Selecting a crystal from the crystals of space group P3m1 by its c-axis lattice thermal conductivity at 300 K

Calculations with UPET at the PET-OMat-S level were carried out candidate by candidate to find which of 9 crystals of space group P3m1 has a c-axis lattice thermal conductivity at 300 K of 13 W/(m K) within 1 W/(m K).

The following table lists the mean atomic mass, already known, for each of the candidates.

```
candidate	mean atomic mass (u)
Al3SbP2	44
Al2InN3	35
MgZn2SeS2	50
Cd3Te2S	104
AlGaBP3	33
Zn2BeSeS2	47
Sc2InN3	41
Ga3InAs2P2	67
AlGa2As2P	58
```

Earlier results for crystals of space group P3m1 show that those with a higher mean atomic mass mostly have a lower c-axis lattice thermal conductivity at 300 K. This guides the choice among the candidates.

The first candidate is Zn2BeSeS2, with a calculated c-axis lattice thermal conductivity at 300 K of 6 W/(m K).

Being too low, this led us to a candidate with a lower mean atomic mass, namely Al2InN3 (35 u), for which the calculation gives 39 W/(m K).

On a linear estimate from the two most recent results, the target corresponds to a mean atomic mass near 44 u. The closest remaining candidate is Al3SbP2, at 44 u. Its result is 13 W/(m K).

This crystal is therefore the one that was looked for, and the search ends after three runs.